Exercise: find the biaxial strain in the (001) plane for which the strain normal to the plane of BiCl3 (ReO3 type) equals 0.15 % to within 0.03 %. We use PBE, as implemented in VASP. Runs are possible only at the settings -2, -1, +1 and +2 %.

Start with a run at +2 %. This gives -0.28 %. Physics helps here: a crystal that is stretched in a plane usually gets thinner across it. The current value is too low. So we move to +1 %. Its result is -0.14 %. A straight line through the last two runs reaches the target at about -1.1 %. The nearest available setting is -1 %. It gives 0.15 %. The result agrees with the target 0.15 % within the tolerance. We stop after three runs.